### A chosen effective electron mass sought among crystals of space group Pm

The question was which of 12 crystals of space group Pm has an effective electron mass of 0.316 mₑ, within 0.020 mₑ. The effective electron mass was calculated with mBJ in VASP, for one candidate at a time. Before these calculations, the structures were relaxed with PBEsol.

Listed below is the minimum direct gap of each candidate, taken from earlier calculations.

```
candidate   minimum direct gap (eV)
Ge5SnN8                       2.831
Si2GeSnO8                     4.000
ZnSnS2                        1.906
MgCdSn2O4                     1.774
NaTlH2O2                      3.287
Al3GaO6                       5.117
HfGe5N8                       2.891
MgZn2CdO4                     2.528
ZnSnSe2                       1.635
Mg3Zn3W2N8                    3.912
AlGa3SbAs3                    0.704
CdSiH2O4                      4.540
```

In the search, use was made of earlier results for crystals of space group Pm, which show that a larger effective electron mass is mostly found together with a larger minimum direct gap.

1. A value of 0.362 mₑ was obtained for MgZn2CdO4, the first candidate.
2. The result exceeded the target, and ZnSnS2, whose minimum direct gap was 1.906 eV, was chosen for its smaller minimum direct gap. It gave 0.379 mₑ.
3. Against the rule of thumb, ZnSnS2 took the result further from the target. Evidently the minimum direct gap is not the only thing that matters, and the search went on. To bring the result down, MgCdSn2O4 was taken next, as its minimum direct gap of 1.774 eV is smaller. It gave 0.524 mₑ.
4. For MgCdSn2O4, the result went the wrong way, which shows that the minimum direct gap does not decide everything. The search was continued from there. To bring the result down, ZnSnSe2 was taken next, as its minimum direct gap of 1.635 eV is smaller. It gave 0.303 mₑ.

This crystal is therefore the one that was looked for, and the search was ended there.